For La (fcc), we searched for the volume per atom that brings the pressure to 1.1 GPa, allowing a deviation of 0.3 GPa, using revPBE as implemented in the unnamed code. Runs are available at 34.017, 37.11, 41.749 and 43.295 Å³ and at no other settings.

Beginning at 43.295 Å³, we find -2.4 GPa.

The value so far is too low. Since a smaller volume means a higher pressure, the next run moved to 41.749 Å³, which gave -1.7 GPa.

The last step went the right way but not far enough, so we continued to 34.017 Å³. This gives 3.5 GPa.

The linear estimate based on the last two runs is about 37.6 Å³. Running at 37.11 Å³, the nearest setting on offer, gives 0.9 GPa.

This is close enough to 1.1 GPa to satisfy the tolerance, and the search stops at this point.